**Searching among crystals that contain scandium for a chosen effective electron mass**

Using SIESTA with revPBE, we calculate the effective electron mass of 15 crystals that contain scandium one at a time, until one reaches 0.442 mₑ within 0.040 mₑ. The crystal structures were not relaxed with the same method. That step had already been done with PBEsol. For reference, we list the minimum direct gap of each candidate. These values come from earlier calculations.

| candidate | structure | minimum direct gap (eV) |
|---|---|---|
| ScGa4InN6 | Cm | 1.8 |
| ScAl4InN6 | Cm | 3.1 |
| Sc2In2BN5 | R3m | 1.5 |
| ScZnAlO4 | R3m | 3.6 |
| YScGaN3 | P3m1 | 1.8 |
| Sc3In2N5 | I4/mmm | 0.6 |
| Sc2AgAuO4 | P-6m2 | 2.2 |
| ScAlO3 | I4/mcm | 2.8 |
| Lu2ScAlO6 | I4/m | 3.7 |
| YScInN3 | P3m1 | 2.1 |
| YSc2AlN4 | Cm | 1.3 |
| Y2Sc2GaN5 | Cm | 1.2 |
| Sc2AlN3 | Cm | 2.3 |
| Sc2SiGeO7 | Cm | 4.6 |
| MgSc4ZnO8 | F-43m | 3.8 |

The choice is guided by what earlier results show for crystals that contain scandium. Within this group, a larger minimum direct gap mostly comes with a larger effective electron mass.

We begin with YSc2AlN4, which gives 0.265 mₑ. Since the value is too low, the next candidate should have a larger minimum direct gap. We take ScGa4InN6, with 1.8 eV, which gives 0.183 mₑ. With ScGa4InN6, the value moved away from the target rather than towards it. The minimum direct gap alone does not settle the question, so the search continues. We are below the target, and a crystal with a larger minimum direct gap comes next: Sc2AlN3, at 2.3 eV. Its result is 0.590 mₑ. A linear estimate gives a minimum direct gap of about 2.1 eV. Among the remaining candidates, YScInN3 comes closest at 2.1 eV. It gives 0.462 mₑ. The result lies within the tolerance, which makes this the crystal sought. No further candidates need to be checked.